Finding the pressure that gives Sb (R-3m) the wanted mean nearest-neighbour distance

I looked for the pressure at which Sb (R-3m) has a mean nearest-neighbour distance of 2.919 Å, within 0.002 Å. The runs used PBE in VASP. Keep in mind that the settings are limited to 0, 2, 4, 6 and 8 GPa.

First I tried 0 GPa. The result was 2.954 Å. We are too high at this point. It is known that pressure usually brings the atoms closer together. That points to 2 GPa, which gives 2.940 Å.

Still short of the target, though the direction was right. I tried 4 GPa next. The result was 2.928 Å. A linear estimate from the last two runs puts the target near 5.5 GPa. I used 6 GPa, the closest setting available. The result was 2.918 Å. This lies within the tolerance of the target. The search took four runs.